### Picking a crystal from crystals of three elements by its effective electron mass

I looked for a crystal among 10 crystals of three elements with an effective electron mass of 0.292 mₑ, give or take 0.020 mₑ. Each candidate was calculated in turn with GLLB-SC in GPAW 26.7.0. I used structures that had already been relaxed with r2SCAN. From earlier calculations I have the minimum direct gap for every candidate:

| candidate | minimum direct gap (eV) |
|---|---|
| SrGa2Se4 (Cccm) | 3.3 |
| B2SbP (R3m) | 1.8 |
| TaVO5 (P2_1/m) | 3.2 |
| InAlSb2 (P3m1) | 0.9 |
| Ba2NCl (R-3m) | 2.8 |
| Zn5HgTe6 (P3m1) | 0.9 |
| Ge2Bi2Se5 (Cm) | 1.0 |
| Ga2TeSe2 (P1) | 2.1 |
| CdPbTe2 (P3m1) | 2.1 |
| CaGeN2 (R-3m) | 3.0 |

Earlier results for crystals of three elements show that those with a larger minimum direct gap mostly have a larger effective electron mass. I used this to guide the choice.

The search starts at InAlSb2, whose effective electron mass is 0.064 mₑ. To bring the value up I chose Ge2Bi2Se5, with a larger minimum direct gap (1.0 eV). It gives 0.197 mₑ. That is too low, so next is a crystal with a larger minimum direct gap: B2SbP, with 1.8 eV. It gives 0.317 mₑ. After three runs, the search ends without a match. Going by the results so far and the rule I used to pick candidates, the crystal I am after should have a minimum direct gap between 1.0 eV and 1.8 eV, but none of the untried candidates falls in that range. The closest I got was B2SbP, at 0.317 mₑ.